A target mean nearest-neighbour distance among crystals that contain zinc

Which of 10 crystals that contain zinc reaches a mean nearest-neighbour distance of 2.7405 Å, within 0.0100 Å? We answer by computing candidates in turn with Stillinger-Weber in LAMMPS. For guidance, the known mean atomic mass of each candidate appears below.

```
candidate       structure  mean atomic mass (u)
ZnCd3HgTe5             P1                124.12
ZnHgTeS             P-4m2                106.41
Zn2HgS3              Imm2                 71.25
Zn3HgS4                Pm                 65.62
ZnCd4Te3S2            R3m                 96.19
Zn2CdHg3Te6            P1                134.21
Zn3Cd8HgSe10S2         P1                 89.58
ZnCd4HgS6              Cm                 75.66
Zn3Cd2HgSe6          P3m1                 91.28
Zn2Cd2Te2SeS         P3m1                 90.23
```

In earlier results for crystals that contain zinc, a higher mean atomic mass usually accompanies a larger mean nearest-neighbour distance. Candidates are chosen with this in mind.

The search begins with ZnCd4HgS6. Its mean nearest-neighbour distance is 2.4659 Å.

This falls short of the target. The next candidate has a higher mean atomic mass. We choose ZnCd3HgTe5, with 124.12 u, which yields 2.7396 Å.

The target, 2.7405 Å, is thus met by this crystal. In total the search took two runs.